Here the search runs over 8 crystals that contain zirconium. The aim is a density of states near the Fermi level of 0.57 states/eV per atom, within 0.03 states/eV per atom, and each candidate is calculated separately with r2SCAN in GPAW. The structures used here are not relaxed with the present method but had been relaxed earlier with PBEsol. The mean atomic mass is already known for all candidates. It is listed in the following table.

| candidate | structure | mean atomic mass (u) |
|---|---|---|
| Zr3Nb3Ga2 | Pmm2 | 86.5 |
| ZrCuPb2 | P4/nmm | 142.3 |
| ZrV2Co2 | I4/mmm | 62.2 |
| ZrAs | rock salt | 83.1 |
| ZrCuSiP | P4/nmm | 53.5 |
| ZrSi2 | Fddd | 49.1 |
| Zr2VW3 | Cmmm | 130.8 |
| ZrS | P4/nmm | 61.6 |

In earlier results for crystals that contain zirconium, the crystals whose mean atomic mass is higher mostly have a density of states near the Fermi level that is higher. This trend guides the choice.

The search starts with Zr3Nb3Ga2. Its density of states near the Fermi level is 1.14 states/eV per atom. Too high. Following the rule of thumb, we choose ZrSi2, whose mean atomic mass of 49.1 u is lower, and find 0.31 states/eV per atom. A linear estimate from the last two results places the target near a mean atomic mass of 60.8 u. The closest candidate left is ZrS, with 61.6 u. It yields 0.59 states/eV per atom. The search ends with ZrS, whose value of 0.59 states/eV per atom is close enough to 0.57 states/eV per atom. It took three runs.